### Strain normal to the plane of AlCo (C2/m) versus biaxial strain in the (010) plane: search for a target value

Runs with PBE in GPAW determine at which biaxial strain in the (010) plane the strain normal to the plane of AlCo (C2/m) comes to 0.7 %, within 0.1 %. The available settings are limited to -2, -1, +1 and +2 %.

We start at +2 % and obtain -1.5 %. The value so far is too low. Since a crystal that is stretched in a plane usually gets thinner across it, the next setting is -1 %, which gives 0.7 %. The result meets the target of 0.7 % within tolerance, so the search stops here, after two runs.